We want the pressure that brings the band gap of SiO2 (Cc) to 6.599 eV, with a tolerance of 0.020 eV. To find it, we run calculations with r2SCAN in GPAW at several settings. For this exercise, a calculation can be done at 0, 3, 6 and 9 GPa, but not in between or beyond these values.

At 0 GPa, the first calculation gives 6.369 eV. We began at one end of the range and got a value below the target. The search can only continue in one direction now. Trying 3 GPa gives 6.596 eV. We are within the tolerance now, and the search stops.